**Finding the share of B replaced by Al that gives BN (single layer) a target mean nearest-neighbour distance**

We look for the share of B replaced by Al at which BN (single layer) has a mean nearest-neighbour distance of 1.60 Å, within 0.02 Å, and run PBE calculations in SIESTA to find it. Runs exist only at the following settings: 0, 33.3, 66.7 and 100 %.

The search begins at 100 %, which gives 1.82 Å.

A value that is too high at the outermost setting leaves only one direction open. The search therefore tries 33.3 % next and obtains 1.53 Å.

The runs at 33.3 % and 100 % enclose the target. A run at 66.7 %, between the two, yields 1.59 Å.

That matches the target of 1.60 Å within the tolerance, and the search ends after three runs.

By interpolation, the value would be exactly 1.60 Å at about 68.1 %.

This table collects the runs described so far and keeps their order of execution.

| share replaced (%) | mean nearest-neighbour distance (Å) |
|---|---|
| 100 | 1.82 |
| 33.3 | 1.53 |
| 66.7 | 1.59 |